## Which pressure gives W2Mo3 (R-3m) the lattice parameter c we want

What pressure puts the lattice parameter c of W2Mo3 (R-3m) at 30.815 Å? Within 0.009 Å is good enough. We try settings one by one with PET-OMAD-S in UPET 0.3.1. The choices are 0, 2.5, 5 and 10 GPa. Those are the only settings we can run.

First run: 2.5 GPa. Result: 30.857 Å. Right now we are too high. Here is the physics: pressure usually shortens the lattice parameters. That points to 10 GPa. The result is 30.729 Å. The straight line through the last two results reaches the target near 5.0 GPa. So next is 5 GPa, the closest we have. That gives 30.812 Å. Close enough to 30.815 Å. We can stop.

The table below lists every run so far, in order.

| pressure (GPa) | c (Å) |
|---|---|
| 2.5 | 30.857 |
| 10 | 30.729 |
| 5 | 30.812 |